### Picking out one of the crystals of space group P4/mcc with a given volume per atom

Among 10 crystals of space group P4/mcc, which one has a volume per atom of 13.23 Å³, within 0.10 Å³? We calculate the volume per atom one candidate at a time with SevenNet-0 in SevenNet. Each candidate's mean atomic mass is already available, as listed here:

```
candidate  mean atomic mass (u)
La2ScAlO6                    45
Sr2ZrRuO6                    46
Sr2NbRuO6                    47
Nb4NiSn                      92
Sr2NiTeO6                    46
Sr2HfRuO6                    55
Nb4NiSi                      76
Sr2HfTiO6                    50
Sr2ZrTiO6                    41
Sr2RuSnO6                    49
```

For crystals of space group P4/mcc, earlier results show that the mean atomic mass and the volume per atom mostly rise together, with a higher mean atomic mass going along with a larger volume per atom, and that guides the search.

The first candidate is Nb4NiSn, with a volume per atom of 17.85 Å³. The result is too high, so a crystal with a lower mean atomic mass comes next: Sr2NbRuO6, with a mean atomic mass of 47 u. It gives 13.05 Å³. The linear estimate from the last two results is a mean atomic mass of about 49 u. Of those left, Sr2RuSnO6 is nearest, with 49 u, and it comes out at 13.26 Å³. So the search stops here, since this crystal is the one we were after, found after three runs.